Reaching a wanted volume per atom in ScPb2SbO6 (Imm2): a scan of the biaxial strain in the (100) plane

At which biaxial strain in the (100) plane does the volume per atom of ScPb2SbO6 (Imm2) come to 13.85 Å³, within 0.02 Å³? This is answered with calculations using PBE in VASP. At settings other than -2.4, -1.6, -0.8 and 0 %, no runs could be done.

The search begins at 0 %, and the result there is 14.02 Å³.

Up to this point the value was too high. It is known that stretching a crystal usually gives it more volume, so the search moved to −0.8 % and obtained 13.86 Å³.

This is within the tolerance, so the search ended after two runs.